## Finding the pressure that gives W5MoN6 (P-6m2) a chosen volume per atom

Problem: find the pressure for which the calculated volume per atom of W5MoN6 (P-6m2) lies within 0.02 Å³ of 10.04 Å³. Method: PBE, in GPAW. Only the following settings are available for runs: 0, 5, 10 and 20 GPa.

Starting at 0 GPa, we find 10.30 Å³.
Because pressure lowers the volume per atom, a result that is too high points toward 10 GPa. Running at 10 GPa, we obtain 10.04 Å³.
This result is close enough to the target of 10.04 Å³, and we stop here after two runs.